Target: a band gap of 1.45 eV for Zn2Cd2Te3Se (R3m), within 0.04 eV. The setting to vary is the thickness of a film with (11-20) faces. All runs use PBE in the unnamed plane-wave code. Settings are fixed in advance. They are 4.4, 6.7, 8.9 and 11.1 Å, and runs are possible at these only.

The first run is at 4.4 Å. It gives 2.02 eV. Run one sat at the edge of the available settings. It came out too high. The remaining candidates all lie on one side. Next is 6.7 Å. Its value is 1.51 eV. The target is still ahead in the same direction. The next setting is 11.1 Å. It yields 1.27 eV. The results at 6.7 Å and 11.1 Å bracket the target. So 8.9 Å, which lies between, is tried next. It gives 1.42 eV. This lies within the tolerance. The search took four runs.